### Adjusting strain along [110] under uniaxial stress to reach a target minimum optical phonon frequency in ScAg2 (I4/mmm)

Calculations with PBE in the unnamed code are used to find at which strain along [110] under uniaxial stress the minimum optical phonon frequency of ScAg2 (I4/mmm) equals 113.9 cm⁻¹, within 0.4 cm⁻¹. Calculations are available only at 0, +0.5, +1 and +1.5 %.

The first run, at 0 %, gives 119.4 cm⁻¹.
At the first setting, which lies at the edge of the range, the value was too high. The search continues on the only side left, with +1 %, and the result is 113.7 cm⁻¹.
The run at +1 % gives 113.7 cm⁻¹, which meets the target of 113.9 cm⁻¹. This ends the search after two runs.
Between the runs, a value of exactly 113.9 cm⁻¹ would lie at roughly +0.965 %.